Our goal here is a volume per atom of 13.991 Å³ for SrTiO3 (R-3), within 0.040 Å³. We vary the biaxial strain in the (10-10) plane and calculate each setting with rigid-ion Morse in LAMMPS. We can only run calculations at -1.5, 0, +1.5 and +3 %, so those are the settings we have to work with.

The first run, at -1.5 %, gives 13.430 Å³. Right now we are too low. Here the physics helps: stretching a crystal usually gives it more volume. That points us to 0 %, which gives 13.693 Å³. The linear estimate from the last two runs puts the target at about +1.7 %. So we go to +1.5 %, the nearest setting we have, which gives 13.967 Å³. That falls inside the tolerance around the target, and we are done after three runs.